The question here is which strain along [0001] under uniaxial stress brings the band gap of MgZnO2 (P3m1) to 3.337 eV within 0.004 eV. It is answered with HSE06@PBE calculations in GPAW 26.7.0. The calculations used crystal structures that had been relaxed beforehand with PBEsol. At settings other than -1, 0, +1 and +2 %, no runs could be done.

The search begins at +1 %, and the result there is 3.368 eV. Too high so far, and with only one run the direction is not known. A second run at 0 % gives 3.395 eV. From a straight line through the last two runs, the target should be reached near +2.1 %. The run at +2 %, the nearest available setting, gives 3.337 eV. This is within the tolerance, so the search ended after three runs.

The table below lists all runs described above, in the order in which they were made.

```json
[
  {"strain (%)": 1, "band gap (eV)": 3.368},
  {"strain (%)": 0, "band gap (eV)": 3.395},
  {"strain (%)": 2, "band gap (eV)": 3.337}
]
```